We search 9 crystals that contain tellurium for an effective hole mass of 0.50 mₑ within 0.01 mₑ, calculating each candidate separately with PBE in GPAW 26.7.0. A prior relaxation with PBEsol provides the crystal structures for these calculations. The table below shows the band gap of each candidate, as found in earlier calculations.

```
candidate     structure  band gap (eV)
Mg2TeS            P-4m2           1.74
BaTe          rock salt           1.49
MgZn2TeS2          P3m1           0.57
Cd4Te3Se           P3m1           0.43
Bi3SbTe3S3           Cm           0.70
Zn4Be2Te3Se3         Cm           1.46
Mg5HgTe3Se2S         Cm           1.44
ZnCd3TeSe3         P3m1           0.63
RbBiTe2        P6_3/mmc           1.05
```

For crystals that contain tellurium, earlier results link a larger band gap to a larger effective hole mass in most cases, and the choice of the next candidate follows this trend. We start with MgZn2TeS2, whose effective hole mass comes out as 0.28 mₑ. Since the value is too low, we move to a larger band gap and calculate Bi3SbTe3S3 (0.70 eV), which yields 0.30 mₑ. Too low, so we choose RbBiTe2, whose band gap is larger at 1.05 eV. Its result is 1.16 mₑ. The search ends without a match. The results so far and the rule that guides the search indicate that the wanted crystal should have a band gap between 0.70 eV and 1.05 eV, but no untried candidate falls in that range. The closest result is that of Bi3SbTe3S3, at 0.30 mₑ.